We ask which of 11 sheets that contain zirconium has an ionisation energy of 6.36 eV, within 0.04 eV. We compute the ionisation energy for one candidate at a time with PBE+D3(BJ) in GPAW. Earlier calculations give the mean nearest-neighbour distance of each candidate, as listed below.

| candidate | form | mean nearest-neighbour distance (Å) |
|---|---|---|
| ZrHf2Ti2S10 | single layer | 2.46 |
| ZrHf4S10 | 2 layers | 2.54 |
| Zr3Se2S4 | 2 layers | 2.58 |
| Zr2HfS6 | single layer | 2.55 |
| ZrHfTiS6 | single layer | 2.47 |
| ZrCl2 | single layer | 2.59 |
| ZrTi2SnS8 | single layer | 2.45 |
| ZrHf3Se7S | 2 layers | 2.64 |
| ZrHfSe4 | 4 layers | 2.67 |
| ZrSn3Se8 | single layer | 2.71 |
| ZrHfTiSe6 | single layer | 2.60 |

Earlier results for sheets that contain zirconium show that a larger mean nearest-neighbour distance mostly goes with a lower ionisation energy. This trend guides the choice of candidates.

The first candidate is ZrHf3Se7S. Its ionisation energy comes out as 5.54 eV.

This falls short of the target. The next candidate has a smaller mean nearest-neighbour distance. We choose Zr2HfS6, with 2.55 Å, which yields 6.38 eV.

It matches 6.36 eV within the tolerance. The search ends after two runs.